## Finding the strain along [100] under uniaxial stress that gives Ga2In3Sb5 (Cm) a chosen volume per atom

Using UPET with PET-MAD-S 1.6+D3(BJ), runs at several values of the strain along [100] under uniaxial stress are made until the volume per atom of Ga2In3Sb5 (Cm) is within 0.04 Å³ of 32.11 Å³. Runs are available only at the following settings: -2.4, -1.2, 0, +1.2 and +2.4 %.

The first calculation is done at 0 % and comes out at 31.92 Å³. At this point the value is too low. We know that stretching a crystal usually gives it more volume. Following that, the next choice is +1.2 %, and the result is 32.13 Å³. That is within the tolerance, so the search ends here. To hit 32.11 Å³ exactly, interpolation between the runs gives a setting of about +1.09 %.